At which biaxial strain in the (110) plane does the band gap of GaN (zinc blende) reach 1.47 eV, within 0.04 eV? Calculations with LDA in FLEUR are used to answer this question. All structures entered the calculations already relaxed, the relaxation having been done with PBEsol. Calculations are available only at the following settings: -2.4, -1.2, 0, +1.2 and +2.4 %.

An initial run is made at 0 %, and it gives 1.78 eV. Too high, then, though one run cannot tell which way to adjust. A second run at -1.2 % produces 1.83 eV. The change was in the wrong direction, and the next calculation is placed on the other side, at +2.4 %. The result is 1.38 eV. A straight line through the last two runs reaches the target at about +1.7 %. The nearest available setting is +1.2 %, which gives 1.58 eV. No setting met the target. The results at +1.2 % and +2.4 %, which are neighbouring settings, bracket 1.47 eV, yet neither lies within the tolerance. The closer of the two is +2.4 %, at 1.38 eV, and a straight-line interpolation between them reaches the target near +1.9 %.